Searching crystals of space group Pm-3m that contain bromine for a target Debye temperature

Here we go through 10 crystals of space group Pm-3m that contain bromine, calculating the Debye temperature of one at a time with PET-OMAD-S in UPET, until one reaches 120 K within 6 K. We already know the mean atomic mass of all candidates. It is listed here.

```
candidate,mean atomic mass (u)
RbK3Br4,65.30
Li4BrCl3,26.75
KAg3Br4,85.29
K4BrCl3,42.83
Rb4Br3Cl,77.13
RbAg3Br4,91.09
K4H3Br,29.91
NaLi3Br4,45.43
Rb4I3Br,100.31
Rb4BrF3,59.85
```

Earlier results for crystals of space group Pm-3m that contain bromine show that those with a higher mean atomic mass mostly have a lower Debye temperature. This guides the choice of candidates. Our first choice is K4H3Br, with a result of 251 K. The result is above the target. Next is Rb4Br3Cl, with a higher mean atomic mass of 77.13 u, which gives 147 K. A linear estimate from the last two results places the target near a mean atomic mass of 89.39 u. The closest remaining candidate is RbAg3Br4, with 91.09 u. It gives 146 K. This is too high, so we go to a crystal with a higher mean atomic mass: Rb4I3Br, whose mean atomic mass is 100.31 u. It gives 112 K. We did not find the crystal we were looking for. The results and the guiding rule narrow the mean atomic mass down to the range from 91.09 u to 100.31 u, yet no untried candidate on our list sits inside it. Of everything computed, Rb4I3Br's value of 112 K came closest.